Among 11 crystals that contain ruthenium, we looked for a density of states near the Fermi level of 0.69 states/eV per atom to within 0.02 states/eV per atom, calculating one candidate at a time with WC in FLEUR. The structures used here had been relaxed beforehand with r2SCAN.

For each candidate, the mean atomic mass was known beforehand:

| candidate | structure | mean atomic mass (u) |
|---|---|---|
| Ni3Pd2RuSi3 | Amm2 | 63.8 |
| Al2CuRu | Cmme | 54.6 |
| Cu8Ru | I4/mmm | 67.7 |
| Ru3WSi2 | P4/mmm | 90.5 |
| TiIr3Ru3Mo | P4mm | 128.0 |
| Al4CuRu | C2/m | 45.4 |
| Pd2Pt3RuSi3 | Amm2 | 109.3 |
| CuRu5 | P-6m2 | 94.8 |
| Ru2Mo | C2/m | 99.4 |
| Al2RhRu | Heusler | 64.5 |
| TaNbCo3Ru3 | P-4m2 | 94.2 |

Earlier results had shown that, for crystals that contain ruthenium, the mean atomic mass and density of states near the Fermi level mostly rise together, a higher mean atomic mass going with a higher density of states near the Fermi level. This informed the choice. The first candidate was TaNbCo3Ru3, and its density of states near the Fermi level came out as 1.12 states/eV per atom. The value was above the target. We moved to a lower mean atomic mass and took Al2CuRu (54.6 u), which gave 0.48 states/eV per atom. A linear estimate gave about 67.6 u for the mean atomic mass. The closest candidate left was Cu8Ru, with 67.7 u, and it came out at 0.70 states/eV per atom. The result was within the tolerance, and the search ended with this crystal.